## Screening of crystals that contain sulfur for a target density

Which of 8 crystals that contain sulfur has a density of 4.138 g/cm³, within 0.100 g/cm³? Candidates are calculated one after another with PBEsol, run in VASP.

The candidates, with their known mean atomic mass:

```
candidate          mean atomic mass (u)
Zn4Se3S (Cm)                         66
MgTi4ZnS8 (F-43m)                    38
Al3AsS3 (R3m)                        36
ZnHgS2 (Pmn2_1)                      83
AgS (I4_1/acd)                       70
Al2Au2SeS3 (C2)                      78
CaGe4S5 (I4/mmm)                     49
ZnCdHgS3 (P3m1)                      79
```

Earlier results for crystals that contain sulfur show that those with a higher mean atomic mass mostly have a higher density. This was used to guide the choice.

First candidate: Al3AsS3. Result: 3.147 g/cm³.

Below target, so the next candidate has a higher mean atomic mass: CaGe4S5 at 49 u, giving 4.102 g/cm³.

With this, a crystal matching the target of 4.138 g/cm³ is identified. The search ends here.